# Biaxial strain in the (0001) plane as a control on the mean nearest-neighbour distance of NbN (NiAs type)

This search looks for the biaxial strain in the (0001) plane that brings the mean nearest-neighbour distance of NbN (NiAs type) to 2.200 Å within 0.001 Å. All runs use PBEsol in VASP. The available settings were limited to 0, +0.8, +1.6 and +2.4 %.

A first run is made at 0 % and gives 2.193 Å.

So far the result is too low, and because stretching a crystal usually moves its atoms apart, the search moves to +0.8 %. There the calculation gives 2.200 Å. With this value inside the tolerance, the search stops after two runs.